# Finding the strain along [111] under uniaxial stress that gives Si3SnC4 (P-43m) a chosen maximum zone-centre phonon frequency without LO shift

For Si3SnC4 (P-43m), we want the strain along [111] under uniaxial stress that gives a maximum zone-centre phonon frequency without LO shift of 804.44 cm⁻¹ within 1.00 cm⁻¹. Calculations with r2SCAN in the unnamed plane-wave code settle this. Only the settings -1.6, -0.8, 0, +0.8 and +1.6 % are available for runs.

At +1.6 %, the first result is 797.81 cm⁻¹. Starting from an extreme setting gave a value that is too low. That leaves settings on one side only, and the next run, with 0 %, gives 807.49 cm⁻¹. A linear estimate from the last two runs puts the target near +0.50 %. We run at +0.8 %, the closest setting available, and get 802.64 cm⁻¹. Between 0 % and +0.8 % the result crosses the target of 804.44 cm⁻¹, yet neither setting is close enough. The best we can offer is +0.8 %, which gives 802.64 cm⁻¹. Interpolating linearly between the two gives an estimate of about +0.50 %.